Among 12 crystals that contain potassium, one with a maximum zone-centre phonon frequency without LO shift of 781 cm⁻¹ (tolerance 30 cm⁻¹) is wanted. Candidates are calculated singly with MACE-MPA-0 in MACE. Known values of mean nearest-neighbour distance from earlier calculations are collected here for all candidates.

```
candidate  structure  mean nearest-neighbour distance (Å)
K2Si2O5       I4_1/a                                1.837
KInSn2O6      P4/mmm                                2.190
KBa2Ta3O9      P-3m1                                2.214
KLaZrRuO6      F-43m                                2.171
K2TaAsO6       Fm-3m                                2.074
KLaTi2O6      P4/mmm                                2.116
KIn2PC          P4mm                                2.537
KNi2Sb2P2       Immm                                2.489
K2HgSnI6      P4/mmm                                3.250
KSn2BiO6      P4/mmm                                2.201
KMg4As2P      P4/mmm                                2.766
KAl4IO6       P6/mmm                                2.016
```

Previous results for crystals that contain potassium show mean nearest-neighbour distance and maximum zone-centre phonon frequency without LO shift moving in opposite directions in most cases, with a larger mean nearest-neighbour distance usually paired with a lower maximum zone-centre phonon frequency without LO shift. This guides the selection.

The first candidate is K2Si2O5, with a maximum zone-centre phonon frequency without LO shift of 1095 cm⁻¹. Above the target, so the search turns to a larger mean nearest-neighbour distance. KBa2Ta3O9, at 2.214 Å, yields 630 cm⁻¹. From a linear estimate, the target lies at a mean nearest-neighbour distance of about 2.092 Å. Among the candidates left, K2TaAsO6 is closest with 2.074 Å, giving 786 cm⁻¹. This crystal meets the target of 781 cm⁻¹ within tolerance, so the search stops.